**Search among films with (111) faces for a specified surface energy**

Which of 9 films with (111) faces has a surface energy of 0.99 J/m², within 0.04 J/m²? To answer this, candidates are calculated one after another using r2SCAN in VASP 6.6.1. Earlier calculations give the following values of mean nearest-neighbour distance for the candidates.

| candidate | crystal structure | film | mean nearest-neighbour distance (Å) |
|---|---|---|---|
| K2S(111) | antifluorite | 17.0 Å | 3.205 |
| TiAl3(111) | Cu3Au type | 11.4 Å | 2.731 |
| Cs2TeI6(111) | Fm-3m | 20.1 Å | 3.217 |
| InAg3(111) | Cu3Au type | 7.2 Å | 2.939 |
| Cu3Pt(111) | Cu3Au type | 4.2 Å | 2.542 |
| Cu3Ag(111) | Cu3Au type | 8.6 Å | 2.569 |
| Ag2O(111) | Pn-3m | 10.9 Å | 2.059 |
| Ba(111) | fcc | 7.1 Å | 4.397 |
| Mg3P2(111) | Pn-3m | 10.4 Å | 2.530 |

In earlier work on films with (111) faces, those with a larger mean nearest-neighbour distance were mostly found to have a lower surface energy. Candidates are picked with this in mind.

1. A first calculation, for InAg3(111), returns 0.73 J/m².
2. The value falls short of the target, so the next candidate should have a smaller mean nearest-neighbour distance. Cu3Ag(111), at 2.569 Å, gives 1.25 J/m².
3. Drawing a straight line through the two latest results gives a mean nearest-neighbour distance of about 2.754 Å. TiAl3(111), with 2.731 Å, is the nearest of those remaining and gives 1.09 J/m².

The search ends without a match. Judging by the results so far and the rule used to guide the search, the sought crystal should have a mean nearest-neighbour distance between 2.731 Å and 2.939 Å, yet none of the untried candidates falls within that range. The closest result was that of TiAl3(111), at 1.09 J/m².